The question is at which strain along [001] under uniaxial stress the band gap of PbTe (rock salt) reaches 0.619 eV, within 0.005 eV. Calculations with PBEsol in VASP answer it. Only the settings -2.4, -1.2, 0, +1.2 and +2.4 % are available for runs.

At -2.4 % the result is 0.564 eV.

The opening run used the extreme setting at one end. Its value lay below the target. The remaining candidates all lie on one side of it. Of these, -1.2 % comes next. It yields 0.617 eV.

The result matches the target of 0.619 eV within the tolerance. The search stops after two runs.